Using PBEsol in GPAW, I calculate the formation energy of one candidate at a time, looking among 11 crystals of space group I-4 for a value of -0.7405 eV/atom within 0.1000 eV/atom.

The table below lists the volume per atom of every candidate, taken from earlier calculations.

\begin{tabular}{lr}
\hline
candidate & volume per atom (Å³) \\
\hline
Ga4Si2SeS & 22.5 \\
NaGa2AgSe4 & 25.5 \\
MgCuAgSiS4 & 19.7 \\
SrMo2PbO8 & 14.5 \\
ZrHfGe2O8 & 10.4 \\
ZnCu2GeSe4 & 21.5 \\
YPS4 & 22.0 \\
BaZrHfSnO6 & 14.0 \\
LuV2BiO8 & 11.9 \\
Zn2GeSnP4 & 21.0 \\
ZnBeGeSnP4 & 19.8 \\
\hline
\end{tabular}

Among crystals of space group I-4, a larger volume per atom has mostly gone with a higher formation energy in earlier results. This guides which candidate I try next.

The first candidate is LuV2BiO8, and its formation energy comes out as -2.4623 eV/atom. The result is below the target. Next is MgCuAgSiS4, whose volume per atom is larger at 19.7 Å³. It gives -0.6979 eV/atom. It matches the target of -0.7405 eV/atom, and I stop after two runs.